### Finding the pressure at which NaLaHf2O6 (P4/mmm) reaches a given volume per atom

The task is to determine at which pressure the volume per atom of NaLaHf2O6 (P4/mmm) comes to 13.17 Å³ within 0.03 Å³. Each run is a PBE calculation in VASP. We are restricted to the settings 0, 3, 6 and 9 GPa, and no other runs can be performed.

The first run, at 0 GPa, gives 13.82 Å³. At this stage the value is too high. It is known that pressure lowers the volume per atom, and so the setting 3 GPa should bring the value closer to the target. The run gives 13.58 Å³. The straight line through the two latest runs meets the target at about 8.1 GPa. Taking the nearest available setting, 9 GPa, we find 13.16 Å³. The result lies within the tolerance, and the search for 13.17 Å³ is complete after three runs.